Here we search for the biaxial strain in the (001) plane that gives Sr2ZrSnO6 (I4/m) a band gap of 3.753 eV, with a tolerance of 0.010 eV, by running vdW-DF-cx calculations in SIESTA 5.4.2. Before these calculations, the crystal structures had been relaxed with a different method, r2SCAN. Runs are available at 0, +0.75, +1.5 and +2.25 % and at no other settings.

To begin, we try 0 %. The result is 3.967 eV.
The value from the first run, made at the end of the range, is too high. The remaining settings all lie on one side, so +0.75 % comes next. It yields 3.897 eV.
Drawing a straight line through the last two results, we expect the target near +2.29 %. We run at +2.25 %, the closest setting we can use, and get 3.756 eV.
This is within the tolerance of the target, so the search ends here after three runs.